## Locating the thickness of a film with (11-20) faces that sets the electron affinity of CdGeN2 (P3m1)

We searched for the thickness of a film with (11-20) faces at which the electron affinity of CdGeN2 (P3m1) equals 4.884 eV to within 0.010 eV. All runs used PBEsol as implemented in VASP. No setting other than 4.9, 6.6, 8.2 and 9.9 Å is accessible to the calculations.

A first calculation at 4.9 Å yielded 5.073 eV.

Starting at the limit of the range, the first run gave too high a value. The remaining settings all lie on one side of it. Of these, 6.6 Å comes next. Its run gives 4.944 eV.

The direction was right, but the step too small. We therefore continued to 9.9 Å and obtained 4.879 eV.

This lies within the tolerance of the target value. No further runs are needed.